I wanted to find the share of Te replaced by S at which Zn4Te3Se (P-43m) has a longitudinal speed of sound of 5.165 km/s, give or take 0.050 km/s, and used Stillinger-Weber in LAMMPS to get there. For this I'm restricted to runs at 0, 33.3, 66.7 and 100 %.

My first run was at 33.3 %, which gives 4.907 km/s. That falls short of the target. With only one run the direction is unknown, so I checked 100 %, which gives 5.293 km/s.

From a linear estimate on the last two runs, the target should be at about 78 %. I went with 66.7 %, the nearest option, and it gives 5.137 km/s. This is close enough to 5.165 km/s, so no further runs were needed.